At which share of Cl replaced by Br does the formation energy of KLaCl4 (R-3m) reach -2.39 eV/atom, within 0.02 eV/atom? This is answered here by calculations with PET-MAD-S 1.6+D3(BJ) in UPET. For reference, the available settings are 0, 25, 50, 75 and 100 %, and no others.

At 0 %, the first calculation yields -2.68 eV/atom. Since the first run already used the outermost setting and fell short, only one side of the range is left to try. With 25 %, the value comes out at -2.59 eV/atom.

A linear estimate based on the two most recent runs points to about 81 %. Running at the nearest setting, 75 %, gives -2.45 eV/atom. A linear estimate from the last two runs puts the target near 96 %. The closest setting that can be used is 100 %, and it gives -2.38 eV/atom. This falls within the tolerance, so the search is complete.

All runs described so far appear in the following table, in the order they were carried out.

```
share replaced (%)  formation energy (eV/atom)
0                                        -2.68
25                                       -2.59
75                                       -2.45
100                                      -2.38
```